The biaxial strain in the (0001) plane is varied until the mean nearest-neighbour distance of Pt2SbAs (P-6m2) equals 2.675 Å to within 0.001 Å. Each run is a calculation with PBEsol in VASP. Runs can be carried out at -2, -1, 0, +1 and +2 % only.

A first calculation is carried out at 0 %. It gives 2.677 Å. At this stage the result is too high. It is known that stretching a crystal usually moves its atoms apart. The search therefore moves to −2 %, where the calculated value is 2.662 Å. The target is enclosed by the runs at −2 % and 0 %. A calculation at −1 %, which lies between them, gives 2.674 Å. This result is within the tolerance, and the search ends after three runs.